Here I try to find, out of 10 crystals of space group P3m1, one whose mean nearest-neighbour distance is 2.4704 Å within 0.0300 Å. Each candidate is calculated separately with PET-OMAD-S in UPET 0.3.1. The table gives the known mean atomic mass of each candidate.

```
candidate      mean atomic mass (u)
AlGaIn2P4                        56
Al2B6AsP7                        26
AuPdSnSb                        136
Mg2TlHgPt2Si2                   112
ZnCdSnTe3                       113
TaV2RuCN3                        55
Ga2BAs3                          63
GaBSb2                           81
BeCd2TeSe2                       87
CdSnP2                           73
```

My choice was guided by earlier results for crystals of space group P3m1. In these, a higher mean atomic mass mostly comes with a larger mean nearest-neighbour distance.

My first calculation is for AlGaIn2P4 and gives 2.4102 Å.

The result is too low. I move to a higher mean atomic mass and try Ga2BAs3 (63 u), which gives 2.2577 Å.

The result for Ga2BAs3 moved away from the target, against the rule of thumb, so the mean atomic mass is not all that counts. I continue the search. To bring the value up, I pick BeCd2TeSe2, with a higher mean atomic mass (87 u), and get 2.4568 Å.

This is the crystal I was looking for.